KLaZr2O6 (I-42m): pressure for a specified band gap

This search finds the pressure for which KLaZr2O6 (I-42m) reaches a band gap of 3.51 eV, with a tolerance of 0.01 eV. Runs use PBE in CP2K. The available settings are limited to 0, 1.5, 3 and 4.5 GPa. No other values can be run.

The search begins at 3 GPa, with a result of 3.60 eV. The result exceeds the target. A second run at 1.5 GPa, to find the direction, gives 3.56 eV. A straight line through the last two runs reaches the target near -0.4 GPa. The nearest available setting, 0 GPa, gives 3.51 eV. The target is met within the tolerance, which ends the search.